The question is at which biaxial strain in the (001) plane the strain normal to the plane of ZrNbO4 (P-4m2) reaches 0.66 %, within 0.09 %. It is answered by PBEsol calculations in VASP. Only the settings -1.5, -0.75, +0.75 and +1.5 % can be used for the runs.

A first run at +0.75 % gives -0.37 %. It is known that a crystal that is stretched in a plane usually gets thinner across it. With the current value too low, the search was therefore moved to -0.75 %, which gave 0.39 %. Linear estimation from the last two runs points to about -1.28 %, so -1.5 % is used as the nearest setting. This yields 0.82 %. Between the neighbouring settings -1.5 % and -0.75 % the target of 0.66 % is crossed, yet neither result falls within the tolerance. The best result, 0.82 %, was obtained at -1.5 %. If a straight line is drawn between the two results, 0.66 % is reached at about -1.22 %.